# Searching crystals of two elements for a given minimum direct gap

Among 10 crystals of two elements, I looked for one with a minimum direct gap of 3.7 eV, give or take 0.2 eV. Each candidate was calculated separately with WC in Quantum ESPRESSO 7.5. The atomic positions and cells were relaxed with PBEsol first, and the calculations here were run on those structures.

The mean atomic mass is already known for every candidate:

| candidate | structure | mean atomic mass (u) |
|---|---|---|
| FeF3 | R-3c | 28.2 |
| CdSe | wurtzite | 95.7 |
| Ta2O5 | Cmmm | 63.1 |
| BN | wurtzite | 12.4 |
| SiO2 | rutile | 20.0 |
| KO | P-62m | 27.5 |
| SnO2 | P2_13 | 50.2 |
| HfS2 | rutile | 80.9 |
| ZrS2 | P4_2/nmc | 51.8 |
| TiO2 | I4_1/amd | 26.6 |

The earlier results for crystals of two elements point to a trend: a higher mean atomic mass mostly goes along with a smaller minimum direct gap. That's what guides the choice here.

1. First up: FeF3, with a minimum direct gap of 1.9 eV.
2. Too low. Moving to a lower mean atomic mass, the next candidate is SiO2 (20.0 u), which gives 5.3 eV.
3. A straight line through the last two results puts the target at a mean atomic mass of about 23.9 u. Of the candidates left, TiO2 is closest (26.6 u), and it gives 2.4 eV.

After three runs, I have to report that the search came up empty. The results and the search rule both point to a mean atomic mass somewhere between 20.0 u and 26.6 u, and there's no untried candidate in that interval. TiO2's value of 2.4 eV was the nearest we got.